The task is to find the biaxial strain in the (001) plane at which TaSbO5 (P2/m) has a density of 6.318 g/cm³, to within 0.009 g/cm³. The calculations use MACE-MPA-0 in MACE. Only the following settings are available for runs: 0, +0.8, +1.6 and +2.4 %.

We begin at 0 % and obtain 6.377 g/cm³. Here stretching a crystal usually lowers its density. With the value so far too high, that places the next run at +1.6 %, and the result there is 6.259 g/cm³. If the value changes linearly, the target lies at about +0.80 %. So we take +0.8 %, the nearest setting, and find 6.317 g/cm³. That is within the tolerance, and the search is complete.